### Finding the biaxial strain in the (001) plane that gives CuO2 (Fd-3m) a chosen density

For CuO2 (Fd-3m), the question is which biaxial strain in the (001) plane gives a density of 4.476 g/cm³, with a tolerance of 0.005 g/cm³. The runs use CHGNet 0.3.0 in the chgnet package. Calculations are available only at 0, +0.75, +1.5 and +2.25 %.

The calculation at +1.5 %, the first in the series, gives 4.415 g/cm³. The value found up to this point is too low. Stretching a crystal usually lowers its density, so the search moves to 0 %, where the result is 4.478 g/cm³. That is close enough to the target of 4.476 g/cm³, and the search stops here.